At which share of Si replaced by Ge does SiO2 (P6_322) reach a band gap of 3.07 eV, within 0.10 eV? Runs with WC in GPAW 26.7.0 answer this. All structures were relaxed with PBE before these calculations. We can compute at 0, 25, 50, 75 and 100 %, and at no setting in between.

The first calculation, at 0 %, returns 5.61 eV. Too high on the first run, which already used an extreme setting. The search can only continue on the opposite side. 25 % gives 4.59 eV. The last step helped but fell short. Going on to 50 % gives 4.21 eV. The step went the right way but too little. At 100 % the result is 3.06 eV. This is within tolerance of the target, so the search ends. For exactly 3.07 eV, interpolation gives about 99.6 %.